The goal is the biaxial strain in the (110) plane at which Cd2TeSe (P-4m2) has a density of 5.937 g/cm³, to within 0.020 g/cm³. Each run uses Stillinger-Weber in LAMMPS. Calculations can be done for -3.6, -2.4, -1.2 and 0 % and for no other setting.

At -2.4 %, the result is 5.982 g/cm³.

The value so far is too high. Since stretching a crystal usually lowers its density, the next setting is -1.2 %. It gives 5.904 g/cm³. The search ends without a match. The target, 5.937 g/cm³, lies between the results for -2.4 % and -1.2 %, and both miss the tolerance. Closest: -1.2 %, giving 5.904 g/cm³. Linear interpolation puts the target near -1.7 %.